The aim is to identify, among 13 films that contain bismuth, one with a band gap of 1.27 eV within 0.06 eV. The candidates are calculated one after the other with r2SCAN in the unnamed code. From earlier calculations, the mean nearest-neighbour distance is known for each of the candidates. The table below gives these values.

```
candidate         crystal structure    film  mean nearest-neighbour distance (Å)
ThBi2(100)                   P4/nmm   6.8 Å                                3.231
Li2NbBiO6(11-20)                R-3   5.3 Å                                1.938
NiBi(11-20)               NiAs type   4.1 Å                                2.563
CuBiTeO(100)                 P4/nmm   6.0 Å                                2.358
TiAlBi2O6(11-20)                R-3  11.1 Å                                1.920
CdSiBi2(110)                  I-42d   4.6 Å                                2.658
Bi2TeO2(101)                 I4/mmm   7.6 Å                                2.337
SrBi2O6(11-20)                P-31m   8.4 Å                                2.104
Li9Bi2Sb(001)                  Immm  14.0 Å                                2.769
InBi(010)                      Immm  15.5 Å                                3.073
KBiS2(10-10)                   R-3m   7.2 Å                                2.679
La2BiTe(110)               I4_1/amd   9.2 Å                                3.211
In3BiS6(010)                 P2_1/m   5.8 Å                                2.448
```

Among films that contain bismuth, earlier results indicate that the band gap is mostly smaller where the mean nearest-neighbour distance is larger. The candidates are selected with this in mind. For the first candidate, CuBiTeO(100), the calculation gives 0.00 eV. This result is too low, so a crystal with a smaller mean nearest-neighbour distance is taken next: TiAlBi2O6(11-20), with a mean nearest-neighbour distance of 1.920 Å. It gives 1.55 eV. If the last two results are joined by a straight line, the target corresponds to a mean nearest-neighbour distance of about 1.999 Å. Among the remaining crystals, Li2NbBiO6(11-20), at 1.938 Å, lies nearest. It yields 1.70 eV. Against the expectation from the rule of thumb, the value for Li2NbBiO6(11-20) lies further from the target. It follows that the mean nearest-neighbour distance is not all that matters, and further candidates are examined. To lower the result, a crystal with a larger mean nearest-neighbour distance is required, and Bi2TeO2(101), with 2.337 Å, is selected. It gives 1.16 eV. A straight line through the last two points meets the target at a mean nearest-neighbour distance of about 2.256 Å. The candidate nearest to this among those left is SrBi2O6(11-20) (2.104 Å), which gives 1.25 eV. Since this value lies within the tolerance, the crystal is identified as the one that was sought, five runs having been made in all.